Among 13 crystals of space group P6_3/mmc, the task is to find one with a maximum zone-centre phonon frequency without LO shift of 265.78 cm⁻¹, within 20.00 cm⁻¹. The maximum zone-centre phonon frequency without LO shift is calculated with PBEsol in VASP 6.6.1, one candidate at a time. From earlier calculations, the volume per atom is already known for each candidate. The values are as follows.

```
candidate,volume per atom (Å³)
ScTlS2,22.2
Li2MgGa,18.7
LaAgO2,18.9
TaBeSi,12.6
Pb3BPO3,17.8
BaMg2,32.4
LaZnPd2,19.7
CaTe,38.6
LiNbS2,15.4
YTi2N,16.0
YGaO3,12.3
ZrNb2C,16.0
Li2CuAs,14.6
```

Since earlier results for crystals of space group P6_3/mmc mostly pair a larger volume per atom with a lower maximum zone-centre phonon frequency without LO shift, the volume per atom of each candidate serves as a guide to its maximum zone-centre phonon frequency without LO shift. The search begins with LaZnPd2. Its maximum zone-centre phonon frequency without LO shift is 192.65 cm⁻¹. That is too low. A candidate with a smaller volume per atom is needed, so Pb3BPO3 (17.8 Å³) comes next and gives 1180.52 cm⁻¹. A linear estimate puts the target at a volume per atom of about 19.6 Å³. Of the remaining crystals, LaAgO2 comes closest with 18.9 Å³, and its calculation gives 627.69 cm⁻¹. Summary of the search: no match was found. The volume per atom of the wanted crystal is expected to lie between 18.9 Å³ and 19.7 Å³, based on the values obtained so far and the selection rule. The untried candidates all fall outside this range. The closest computed value is 192.65 cm⁻¹, for LaZnPd2.